At which biaxial strain in its plane does ZrAsBr (single layer) have a minimum direct gap of 1.958 eV? Tolerance 0.006 eV. Runs use PBE in GPAW. The available settings are 0, +1, +2 and +4 %. Nothing in between can be run.

Run 1, at +1 %, gives 1.937 eV. Under the target. A second setting is needed, +2 %. Result is 1.958 eV. This is within the tolerance of the target. The search ends.